## Matching a required minimum direct gap across crystals that contain gallium

Using PBEsol in SIESTA, we calculated the minimum direct gap for one candidate at a time in order to find which of 14 crystals that contain gallium reaches 1.1 eV within 0.1 eV. Earlier calculations provide the mean nearest-neighbour distance of each candidate. These are collected in the following table.

```
candidate,structure,mean nearest-neighbour distance (Å)
GaIn4As2P3,I-4m2,2.54
Al2GaIn3N6,Cm,1.97
GaN,zinc blende,1.96
LuGa2InO6,P-3m1,2.00
K2NaGaAs2,Ibam,2.87
Ga2CdSiAs4,I-42m,2.43
AlGaInN3,P3m1,1.96
GaN,wurtzite,1.95
Ga4InAs2P3,Cm,2.41
Ga5As2P3,R3m,2.39
AlGa2Sb3,P3m1,2.67
AlGaInSb3,Pmm2,2.71
GaInCdSe4,I-4,2.51
Ga3AlN4,Cm,1.93
```

Earlier data for crystals that contain gallium suggest that the mean nearest-neighbour distance and the minimum direct gap vary in opposite directions: where the mean nearest-neighbour distance is larger, the minimum direct gap is mostly smaller. The choice of candidates followed this pattern.

1. The initial candidate was AlGaInSb3, whose minimum direct gap came out at 0.2 eV.
2. With the result below the target, the search moved to Ga5As2P3, whose mean nearest-neighbour distance is smaller at 2.39 Å, and obtained 1.1 eV.

This crystal thus satisfies the target of 1.1 eV and concludes the search.